Biaxial strain in the (001) plane required for a target volume per atom in Ca3SbAs (Pmm2)

For Ca3SbAs (Pmm2), the biaxial strain in the (001) plane is varied until the volume per atom is within 0.070 Å³ of 37.183 Å³. The runs use PBE in VASP 6.6.1. The available settings are limited to -1, 0, +1 and +2 %.

At +2 %, the first calculation gives 37.689 Å³. The value so far is too high. Since stretching a crystal usually gives it more volume, the next setting is +1 %, which gives 37.180 Å³. The result lies close enough to the target of 37.183 Å³, so no further run is needed.